Target: mean nearest-neighbour distance of PdIr (R-3m) equal to 2.614 Å (tolerance 0.002 Å). Varied: thickness of a film with (11-20) faces. Method: PBEsol, VASP. The data set contains runs at 5.4, 6.8, 8.2 and 9.5 Å and at no other settings.

The first run, at 6.8 Å, gives 2.608 Å.

The value is below the target, and the direction of change is not yet known. A second run at 8.2 Å gives 2.613 Å. The result matches 2.614 Å within the tolerance. The search ends after two runs.